The question here is which of 10 films that contain chlorine has an electron affinity of 1.398 eV, within 0.100 eV. We calculate the electron affinity one candidate at a time with HSE06@PBE in GPAW. We took the structures as relaxed with PBE and did not relax them again.

Each candidate's band gap is already known from earlier calculations, and the table collects them:

```
candidate,crystal structure,film,band gap (eV)
BaSrCl4(110),–,"10 Å, Sr at the surface",5.8
Li4Cl3F(10-10),–,"14 Å, F at the surface",7.0
CsClO3(100),Pmn2_1,16.4 Å,6.6
Rb2TeCl6(111),Fm-3m,18.3 Å,3.5
RbNaICl(110),P4mm,12.9 Å,4.8
CsKSnCl6(110),F-43m,7.4 Å,4.1
CsTlBrCl(110),P4mm,6.9 Å,4.5
K2PtCl6(111),Fm-3m,5.8 Å,3.5
ZnCl2(110),I-42d,10.3 Å,5.1
Mg2PCl(11-20),P3m1,9.9 Å,2.3
```

We can use a trend from earlier results: among films that contain chlorine, when the band gap goes up, the electron affinity mostly goes down. So when the electron affinity should be smaller, we pick a candidate whose band gap is larger.

We start with Mg2PCl(11-20), and its electron affinity comes out as 3.257 eV. The result exceeds the target, so a larger band gap is needed. CsTlBrCl(110) has 4.5 eV and gives 1.383 eV. This result is close enough to 1.398 eV, which makes it the crystal we were after.